# The biaxial strain in the (100) plane at which ZrPtS4 (P2/m) reaches a given band gap

The question here is what biaxial strain in the (100) plane brings the band gap of ZrPtS4 (P2/m) to 0.953 eV, within 0.010 eV. Runs with HSE06@PBE in GPAW are used to find it. The calculations use structures that had first been relaxed with PBE+D3(BJ). The data set contains runs for -3, -2, -1 and 0 %, and for no other settings.

The search starts at 0 %, where the result is 1.219 eV.

The first run used a setting at one end of the available range, and its value came out too high. Only settings on one side of it remain, so the next run uses -1 %. It gives 1.182 eV.

Since the last step did not go far enough, -2 % is tried next, and it gives 1.081 eV.

Drawing a straight line through the last two results puts the target near -3.3 %. The closest setting that can be used is -3 %, and it gives 0.952 eV.

This meets the target of 0.953 eV within the tolerance. The search took four runs in total.